## The volume per atom of crystals of space group R3m and the search for a specified value

Which of 12 crystals of space group R3m has a volume per atom of 17.133 Å³, to within 0.400 Å³? To answer this, candidates are calculated one after another with PBE+D3(BJ) in VASP.

For all candidates, the mean atomic mass is available in advance, as shown below.

```
candidate   mean atomic mass (u)
YBiTe3                       136
GaBiCS                        81
BiSb3S6                       77
NbSbN2Cl2                     52
PdPtAsI                      126
NbS2                          52
InAuNF                        86
NbTeSe                       100
MgCuPBr                       50
InBi2SbSe6                   113
VSe2                          70
TiReSe2S2                     76
```

Earlier results for crystals of space group R3m show that those with a higher mean atomic mass mostly have a larger volume per atom. This guides the choice of candidates.

1. The first calculation, for NbTeSe, gives 23.230 Å³.
2. This is too high, so a crystal with a lower mean atomic mass is taken next. The choice is VSe2, with a mean atomic mass of 70 u, and it gives 18.998 Å³.
3. The value is above the target. A lower mean atomic mass is therefore sought, and NbSbN2Cl2 (52 u) is calculated next, giving 17.342 Å³.

This result matches the target within the tolerance, so the crystal is the one being looked for. The search required three runs.